Using PBE in VASP 6.6.1, the biaxial strain in the (110) plane is varied until the density of AlAs (zinc blende) lies within 0.006 g/cm³ of 3.556 g/cm³. Only the settings -0.75, 0, +0.75 and +1.5 % were available for the runs.

The first run, at 0 %, gives 3.594 g/cm³. With the value too high, the choice of the next setting follows from the fact that stretching a crystal usually lowers its density. It is +1.5 %, with a result of 3.517 g/cm³. A straight line through the last two runs reaches the target at about +0.74 %. The nearest available setting is +0.75 %, which gives 3.555 g/cm³. Here the target of 3.556 g/cm³ is met within the tolerance, after three runs in total.